Which of 9 crystals of space group P-4m2 that contain carbon has a lattice parameter a of 2.98 Å, within 0.02 Å? I calculate the lattice parameter a with SCAN in VASP 6.6.1, one candidate at a time. The mean atomic mass of each candidate is already known and is listed below.

<table>
<tr><th>candidate</th><th>mean atomic mass (u)</th></tr>
<tr><td>WGeC2</td><td>70</td></tr>
<tr><td>WSiC2</td><td>59</td></tr>
<tr><td>VWC2</td><td>65</td></tr>
<tr><td>TiWC2</td><td>64</td></tr>
<tr><td>SnC3</td><td>39</td></tr>
<tr><td>SiC3</td><td>16</td></tr>
<tr><td>PbC3</td><td>61</td></tr>
<tr><td>GeC3</td><td>27</td></tr>
<tr><td>MoSiC2</td><td>37</td></tr>
</table>

Earlier results on crystals of space group P-4m2 that contain carbon link a higher mean atomic mass to a larger lattice parameter a in most cases, and I rely on that when picking candidates. My first calculation is for GeC3, and it gives 2.84 Å. To bring the value up, I go to a crystal with a higher mean atomic mass: SnC3 (39 u). It gives 2.97 Å. That matches the target of 2.98 Å, and I stop after two runs.